Sought: a crystal among 11 crystals that contain aluminium with a minimum direct gap of 0.65 eV, to within 0.10 eV. Calculations use PBE in VASP, one candidate after another. The following values of mean nearest-neighbour distance for the candidates come from earlier calculations.

| candidate | structure | mean nearest-neighbour distance (Å) |
|---|---|---|
| AlAuAsI | R3m | 2.5075 |
| Al2In4As3P3 | P3m1 | 2.5228 |
| ScAlGaInSe6 | Cm | 2.5465 |
| AlInS3 | P6_3/mmc | 2.4418 |
| Al2Ag2TeSe3 | C2 | 2.5170 |
| LuSc6AlN8 | Pmm2 | 2.2227 |
| Al3Ga4InN8 | Cm | 1.9423 |
| LaTa2AlSe8 | C2 | 2.5291 |
| AlGaO3 | R3 | 1.9032 |
| La2LuAlO6 | R-3 | 2.0580 |
| Sc2Al3GaN6 | P4mm | 2.0589 |

The choice rests on earlier results for crystals that contain aluminium, in which a larger mean nearest-neighbour distance mostly comes with a smaller minimum direct gap.

The search starts with AlGaO3, which gives 3.74 eV. Too high, so the search moves to a larger mean nearest-neighbour distance. AlAuAsI, at 2.5075 Å, gives 0.88 eV. That lies above the target. Choosing a larger mean nearest-neighbour distance leads to ScAlGaInSe6, at 2.5465 Å, which gives 0.64 eV. Its result matches the target of 0.65 eV within the tolerance, and the search stops after three runs.